The question here is at which biaxial strain in the (100) plane the density of Hf2SiSnO8 (I-4m2) reaches 7.21 g/cm³, within 0.02 g/cm³. Calculations with SevenNet-l3i5 in SevenNet are used to answer it. Within this work, runs are possible at -2, -1, 0, +1 and +2 % and at no other settings.

With −2 % as the first setting, the result is 7.37 g/cm³. It is known that stretching a crystal usually lowers its density. With the present value too high, the next run therefore uses −1 %, which yields 7.27 g/cm³. According to a linear estimate from the last two runs, the target lies near −0.4 %. The closest available setting, 0 %, gives 7.17 g/cm³. No setting reaches the target. The neighbouring settings −1 % and 0 % give results on either side of 7.21 g/cm³, but neither lies within the tolerance. The closer of the two is 0 %, with 7.17 g/cm³. A straight line between the two results reaches the target at about −0.4 %.